Finding the biaxial strain in the (0001) plane at which Sc2AlGaO6 (R3) reaches a target volume per atom

The task is to bring the volume per atom of Sc2AlGaO6 (R3) to 10.711 Å³, within 0.020 Å³, by changing the biaxial strain in the (0001) plane. Each run is a PBE calculation in VASP. The choice is limited to -1.2, 0, +1.2 and +2.4 %. A run at a setting in between is not possible.

We start at +2.4 %. The result is 10.868 Å³.

So far the result is too high. Because stretching a crystal usually gives it more volume, the next setting is +1.2 %. It gives 10.710 Å³. The value matches 10.711 Å³ within the tolerance, and no further run is needed.